Our task is to find the biaxial strain in the (11-20) plane at which SiO2 (P6_422) has a mean nearest-neighbour distance of 1.5715 Å, within 0.0010 Å. Calculations with Vashishta, run in LAMMPS, will answer it. Only the settings -3.6, -2.4, -1.2 and 0 % are open to calculation, and no values in between can be tried.

Starting at 0 %, we find 1.5952 Å. So far the value is too high. Physics gives a clear hint here: stretching a crystal usually moves its atoms apart. Following that hint, we move to −1.2 % and obtain 1.5861 Å. A straight line through the last two runs reaches the target at about −3.1 %. The nearest setting available is −3.6 %, which gives 1.5712 Å. This result lies within the tolerance, which completes the search.